At which pressure does LaCdCuAu (F-43m) reach a density of 10.33 g/cm³, within 0.04 g/cm³? This is answered with PBEsol calculations in GPAW. Only the settings 0, 2, 4, 6 and 8 GPa are available for calculation.

At 0 GPa, the first run yields 10.09 g/cm³. The last result was too low. The relevant physical fact is that pressure raises the density. Accordingly, 2 GPa was chosen next. This run gave 10.32 g/cm³. The target is met within the tolerance. The search ends with this run.